Which of 13 crystals with the cubic perovskite structure has a minimum direct gap of 1.5 eV, to within 0.3 eV? Each candidate is calculated in turn with SCAN in VASP. Previously calculated values of the formation energy are as follows for each candidate.

| candidate | formation energy (eV/atom) |
|---|---|
| CsCdBr3 | -1.560 |
| CsCdF3 | -2.721 |
| BaTiO3 | -3.445 |
| CsHgF3 | -2.169 |
| CsPbF3 | -2.725 |
| CsMgF3 | -3.494 |
| CaTiO3 | -3.456 |
| PbTiO3 | -2.589 |
| CsCaF3 | -3.768 |
| MgTiO3 | -2.822 |
| CsPbI3 | -1.248 |
| SrTiO3 | -3.531 |
| CsZnF3 | -2.751 |

For crystals with the cubic perovskite structure, previous results suggest that the minimum direct gap is mostly smaller when the formation energy is higher, and the candidates are chosen with this in mind.

The first candidate is CsCaF3, with a minimum direct gap of 8.0 eV. The result exceeds the target, so a crystal with a higher formation energy is needed. CsCdBr3, with -1.560 eV/atom, gives 1.7 eV. This crystal is therefore the one that was looked for, and no further candidates need checking.